In this example we have 15 crystals of space group C222 and want to find one whose formation energy is -0.415 eV/atom, within 0.090 eV/atom. The formation energy is calculated for one candidate at a time, using PBEsol in GPAW.

The table below lists the mean nearest-neighbour distance of all candidates, taken from calculations done earlier.

| candidate | mean nearest-neighbour distance (Å) |
|---|---|
| Y2FeCo3B4 | 2.1574 |
| Zr2HfSiO8 | 1.9164 |
| TaNb2Ge6 | 2.6561 |
| Ta2MoSi6 | 2.5498 |
| Si2GeO6 | 1.6400 |
| In3As2P | 2.5810 |
| Al4GaInAs6 | 2.4751 |
| Ti2SnO6 | 1.8187 |
| Nb3Si4As2 | 2.5667 |
| ZrHfTi2Si8 | 2.5847 |
| Zn5TeSeS3 | 2.3795 |
| CoAuSn8 | 2.6840 |
| CoCuSn8 | 2.6742 |
| TiMo2Si6 | 2.5166 |
| CoAgSn8 | 2.6820 |

We can let earlier results guide the search. Among crystals of space group C222, those with a larger mean nearest-neighbour distance have mostly also shown a higher formation energy. We begin with CoAgSn8, whose formation energy comes out as -0.071 eV/atom. To bring the value down toward the target, we pick a crystal with a smaller mean nearest-neighbour distance, namely Nb3Si4As2 with 2.5667 Å. It yields -0.552 eV/atom. From a linear estimate based on the last two results, the target lies at a mean nearest-neighbour distance of about 2.5995 Å. Among those left, ZrHfTi2Si8 is nearest (2.5847 Å) and gives -0.622 eV/atom. The rule of thumb did not work for ZrHfTi2Si8, whose result lies further from the target. The mean nearest-neighbour distance is evidently not the whole story, and we keep searching. To bring the value up toward the target, we pick a crystal with a larger mean nearest-neighbour distance, namely TaNb2Ge6 with 2.6561 Å. It yields -0.419 eV/atom. This crystal therefore meets the target of -0.415 eV/atom within the tolerance, and the search stops after four runs.